Using PBE+D3(BJ) in VASP, we determined the share of Se replaced by S required for the lattice parameter c of As2Se3 (C2/m) to equal 9.124 Å within 0.020 Å. Runs are available at 0, 33.3, 66.7, 83.3 and 100 % and at no other settings.

The first calculation, at 83.3 %, gave 8.986 Å.

The value is too low, and one point alone does not indicate the direction of the trend. A second run at 100 % gave 8.959 Å.

The value departed further from the target, so the search was reversed and a calculation at 66.7 % gave 9.118 Å.

The result is within the tolerance, and no further runs were needed. In total the search took three runs.